For Ti2W5 (Fmmm), which strain along [100] under uniaxial stress gives a density of 15.42 g/cm³, to within 0.01 g/cm³? Calculations with PBEsol, run in VASP, will tell us. Calculations can only be run at the following settings: -1, 0, +1 and +2 %.

We start at 0 %, which gives 15.36 g/cm³. The value so far is too low. Since stretching a crystal usually lowers its density, the next setting should be -1 %, which gives 15.42 g/cm³. The target of 15.42 g/cm³ is met within the tolerance, and the search ends here.